The task is to identify which of 14 crystals that contain arsenic has a minimum direct gap within 0.080 eV of 0.838 eV, calculating the minimum direct gap with PBE+D4 in VASP for one candidate at a time. The mean atomic mass of each candidate, known beforehand, is listed here.

```
candidate     structure  mean atomic mass (u)
Al2AsP              R3m                 39.96
AlGaSbAs           P3m1                 73.35
AlInAs2           P-4m2                 72.91
BAs         zinc blende                 42.87
AlAs        zinc blende                 50.95
GaAs           wurtzite                 72.32
AlGaIn2As4         Pmm2                 78.25
AlIn2As3           Imm2                 80.23
Al2AsP             P3m1                 39.96
AlInSbAs           Pmm2                 84.62
AlGa4SbAs4         Imm2                 72.73
AlGa2As3           Imm2                 65.20
GaAlAs2          Pmc2_1                 61.64
As2Se3             R-3m                 77.35
```

The search draws on a trend seen earlier for crystals that contain arsenic: a higher mean atomic mass mostly comes with a smaller minimum direct gap. First, AlGaIn2As4 is calculated. Its minimum direct gap is 0.280 eV. Too low. Next is GaAs, whose mean atomic mass is lower at 72.32 u. Result: 0.476 eV. Linear estimate from the last two results: a mean atomic mass of about 61.37 u. Nearest remaining candidate: GaAlAs2 (61.64 u). Result: 1.060 eV. From a straight line through the last two points, the target lies at a mean atomic mass of about 65.70 u, so AlGa2As3 (Imm2), the nearest remaining candidate at 65.20 u, is next and gives 0.961 eV. No untried candidate has a mean atomic mass between 65.20 u and 72.32 u, the range that the results and the search rule point to. The search therefore ends without a result after four runs. The closest computed value was AlGa2As3 (Imm2)'s, 0.961 eV.